The question here is which thickness of a film with (0001) faces brings the mean nearest-neighbour distance of Rh (hcp) to 2.675 Å, within 0.001 Å. We answer it with PBE calculations in VASP. The choice is limited to the settings that can actually be calculated, namely 4.4, 8.8, 13.2 and 17.5 Å.

A first calculation at 4.4 Å yields 2.639 Å. The opening run sat at one end of the range of settings, and its value was too low. With only one direction left to explore, we move to 13.2 Å, which produces 2.677 Å.

With the target caught between 4.4 Å and 13.2 Å, 8.8 Å is the natural next step. It gives 2.675 Å. This is close enough to the target of 2.675 Å, and the search stops.

Here is the full list of runs, set out in the order in which they were made.

```
thickness (Å)  mean nearest-neighbour distance (Å)
4.4                                          2.639
13.2                                         2.677
8.8                                          2.675
```